**A target minimum direct gap among crystals of three elements**

One of 14 crystals of three elements is to be found whose minimum direct gap is 0.460 eV, to within 0.100 eV. r2SCAN+rVV10 calculations in VASP treat one candidate at a time. The crystal structures were relaxed beforehand with LDA.

Known beforehand is the mean atomic mass of every candidate:

| candidate | mean atomic mass (u) |
|---|---|
| MgPbS2 (R3m) | 73.91 |
| Cd5Hg3Te8 (Pm) | 136.54 |
| Sc7AlN8 (Cmmm) | 28.36 |
| Cd4PbSe5 (Imm2) | 105.17 |
| GaAlAs2 (R3m) | 61.64 |
| LuNbO4 (P-4m2) | 55.31 |
| Si5SnC6 (P3m1) | 27.60 |
| HgPbS2 (R3m) | 117.98 |
| NbAlO4 (P-4m2) | 30.65 |
| Pb2SeS (P4/mmm) | 131.36 |
| Li2BiCl5 (I4/m) | 50.01 |
| HfTi3O8 (P2/m) | 37.51 |
| KNO3 (Pnma) | 20.22 |
| Ga3AlAs4 (Cm) | 66.98 |

Earlier results for crystals of three elements show that those with a higher mean atomic mass mostly have a smaller minimum direct gap. This guides the choice.

The first candidate is HfTi3O8. Its minimum direct gap comes out as 2.441 eV.

Since the value is too high, the next candidate has a higher mean atomic mass: HgPbS2, with 117.98 u. Result: 1.210 eV.

The result is above the target. A higher mean atomic mass is needed, so Cd5Hg3Te8 (136.54 u) comes next and gives 0.530 eV.

This is the crystal sought, and the search stops here after three runs.